### Searching crystals that contain zinc for a chosen formation energy

Our task is to find a crystal. It should have a formation energy of -0.505 eV/atom, within 0.090 eV/atom. The candidates are 13 crystals that contain zinc, and we calculate them one by one with r2SCAN in VASP. The next table shows one known value per candidate. It is the mean nearest-neighbour distance, taken from earlier calculations.

```
candidate    structure  mean nearest-neighbour distance (Å)
CaZnO2           P-6m2                               2.1751
Mg4Zn3O7           R3m                               2.1075
MgZnSi2GeO8         Cm                               1.7105
ZnGeN2             R3m                               1.8715
ZnTe          wurtzite                               2.6457
ZnCd2O3           C2/m                               2.1027
Zn2Al3           P-3m1                               2.5727
ZnAlAsSe           R3m                               2.4313
Zn2SbBr           R-3m                               2.7991
ZnNiS4          P2_1/c                               2.1723
ZnSn4Te5        I4/mmm                               2.9764
Zn2SnO4           Cmmm                               1.9605
Y3Zn2Ag          P-3m1                               3.0769
```

The mean nearest-neighbour distance is a good guide here. For crystals that contain zinc, earlier results show that a larger mean nearest-neighbour distance mostly means a higher formation energy. We choose candidates with this in mind.

First we calculate Zn2SbBr. The result is -0.213 eV/atom. This result is too high. So we pick a crystal with a smaller mean nearest-neighbour distance. We choose ZnTe, whose mean nearest-neighbour distance is 2.6457 Å. It gives -0.562 eV/atom. This crystal is the one we wanted. The search ends after two runs.